We have 14 crystals of three elements and want one with a maximum zone-centre phonon frequency without LO shift of 631 cm⁻¹, allowing 50 cm⁻¹. Calculations with PET-MAD-S 1.6 in UPET 0.3.1 are made for one candidate at a time. The mean nearest-neighbour distance of each candidate is known from earlier calculations and is listed below.

| candidate | mean nearest-neighbour distance (Å) |
|---|---|
| ZrTiSi2 (Pmc2_1) | 2.5330 |
| InBiN2 (P4/mmm) | 2.4485 |
| Cd4SeS3 (Pmm2) | 2.5580 |
| HfTiH4 (R-3m) | 1.9517 |
| Ag2ICl (P3m1) | 2.6615 |
| Cu2HN (R3m) | 1.5107 |
| Pd2SiGe (P2_1) | 2.4935 |
| Lu2TlAg (Heusler) | 3.1271 |
| NaAsTe2 (P4/mbm) | 2.9395 |
| Mg3Zn5Te8 (Pmm2) | 2.6766 |
| Hf4WN5 (I4/mmm) | 2.2142 |
| YScN2 (R-3m) | 2.3291 |
| ScGa2Au (Heusler) | 2.8178 |
| Hf3CuN4 (Pm-3m) | 2.2332 |

A useful guide comes from earlier results for crystals of three elements. Those with a larger mean nearest-neighbour distance mostly have a lower maximum zone-centre phonon frequency without LO shift, so we pick candidates with this in mind.

1. We begin with ScGa2Au, for which the calculation gives 212 cm⁻¹.
2. The value lies below the target. Moving to a smaller mean nearest-neighbour distance, we calculate Cd4SeS3, whose mean nearest-neighbour distance is 2.5580 Å, and get 290 cm⁻¹.
3. This is too low, so we turn to a crystal with a smaller mean nearest-neighbour distance: YScN2, whose mean nearest-neighbour distance is 2.3291 Å. It gives 598 cm⁻¹.

That is close enough to the target of 631 cm⁻¹, so this crystal is our answer.